Our aim is a crystal with a formation energy of -1.57 eV/atom, within 0.07 eV/atom, among 14 crystals of four elements. We calculate candidates one after the other with RPBE in SIESTA 5.4.2.

The candidates and their mean nearest-neighbour distances, known from earlier calculations, appear in the table.

| candidate | mean nearest-neighbour distance (Å) |
|---|---|
| HfTiV2O8 (P2) | 1.93 |
| Sr2TiNbO6 (P4/mmm) | 2.16 |
| Li2BiAsF12 (P-1) | 1.96 |
| K2NbSbO6 (Fm-3m) | 2.19 |
| Ba3InCdSb4 (Cm) | 3.21 |
| ZrHfSiGe (Pm) | 2.67 |
| TaNbTl6O8 (Amm2) | 2.24 |
| TiCdSO2 (P4/mmm) | 2.21 |
| MgAlInS4 (Imma) | 2.51 |
| TaNbAg2O6 (R3) | 2.06 |
| La2AlBiO6 (P-6m2) | 2.19 |
| HfTiNi2O6 (R3) | 1.99 |
| Cs2BaHfS4 (P-3m1) | 3.01 |
| HfMoO4F2 (Pmmm) | 1.94 |

Among crystals of four elements, a larger mean nearest-neighbour distance mostly goes with a higher formation energy, according to earlier results. The search uses this to pick candidates.

1. For MgAlInS4, the first candidate, we get -0.97 eV/atom.
2. We are above the target and move to a smaller mean nearest-neighbour distance: Sr2TiNbO6, at 2.16 Å, yields -3.04 eV/atom.
3. We are below the target and move to a larger mean nearest-neighbour distance: TaNbTl6O8, at 2.24 Å, yields -1.62 eV/atom.

With this result the crystal matches -1.57 eV/atom, and the search stops after three runs.